We search 14 crystals that contain oxygen for a longitudinal speed of sound of 3.29 km/s, allowing 0.20 km/s. One candidate at a time is calculated with SevenNet-0 in SevenNet.

Table: volume per atom for each candidate, taken from earlier calculations.

```
candidate	structure	volume per atom (Å³)
MgTiO3	R-3c	10.519
BaSr2Ti3O9	P-3m1	12.561
HfZnO3	R-3	11.861
MgZn2Cd3O6	Cm	14.506
TiPbSeO2	P4/mmm	16.378
ScTiAl2O6	R3	9.979
GePbB2O6	R-3	11.415
La2SnPbO2	P4mm	24.486
ZrTiMn2O6	R3	11.924
TiTaNbO6	C2/m	11.810
NbVSn2O8	Immm	12.118
YGaIn2O6	R3	12.783
Ti2Pb2SO5	Amm2	15.882
Na2V3MnO8	R3	11.946
```

For crystals that contain oxygen, earlier results link volume per atom and longitudinal speed of sound: where the volume per atom is larger, the longitudinal speed of sound is mostly lower. This trend guides the choice. Starting with NbVSn2O8, the longitudinal speed of sound comes out as 6.61 km/s. The result is too high. With a larger volume per atom of 16.378 Å³, TiPbSeO2 is next and gives 5.01 km/s. The value exceeds the target. A crystal with a larger volume per atom is next, La2SnPbO2 with 24.486 Å³, and it gives 3.17 km/s. Its value matches the target of 3.29 km/s within the tolerance, so this is the crystal we were looking for.